For Pt6Si2Ge (P-6), we look for the biaxial strain in the (0001) plane at which the density comes to 16.24 g/cm³, allowing a deviation of 0.01 g/cm³. Each run uses r2SCAN in VASP 6.6.1. Calculations are available only at the following settings: -1.5, 0, +1.5 and +3 %.

At 0 %, the first result is 16.13 g/cm³.

So far the result is too low. We know that stretching a crystal usually lowers its density. Following that, the next run uses -1.5 % and yields 16.24 g/cm³. This is within the tolerance, so the search ends.